Which of 8 crystals that contain germanium has a minimum direct gap of 0.640 eV, to within 0.090 eV? To answer this, the minimum direct gap is calculated for one candidate at a time, with HSE06 in the unnamed plane-wave code. The calculations use structures that had previously been relaxed with PBE.

For each candidate we already know the mean atomic mass, as listed below.

```
candidate   structure  mean atomic mass (u)
Sc2GeTe2S2       Imm2                    69
GeSn2Te2Se       P3m1                   107
Sc2GeTe3Se       Imm2                    89
HfGeO4           Pmmn                    53
Ge3Sn3N8           Cc                    49
Cu2GeS3            Cc                    49
Ti3GeO8            C2                    29
SiGe2SnO8        Pmmm                    35
```

Since earlier results for crystals that contain germanium show the minimum direct gap mostly to be smaller when the mean atomic mass is higher, the candidates are chosen with this in mind.

1. We start with HfGeO4. Its minimum direct gap is 3.215 eV.
2. As the result lies above the target, the next choice is GeSn2Te2Se, with a higher mean atomic mass of 107 u. It gives 0.615 eV.

This crystal is therefore the one we were looking for, and no further candidates need checking.